This page tracks a search: what pressure brings the lattice parameter a of Sr2ZrTiO6 (P4/mmm) to 5.64 Å, to within 0.01 Å? The calculations use rigid-ion Morse in LAMMPS. We pick the answer from 0, 1.5, 3 and 6 GPa, because those are the only settings we can run.

The first run, at 0 GPa, gives 5.67 Å. So far the result is too high. We know that pressure usually shortens the lattice parameters, so the next run uses 3 GPa and gives 5.64 Å. That is close enough to the target of 5.64 Å, and the search ends.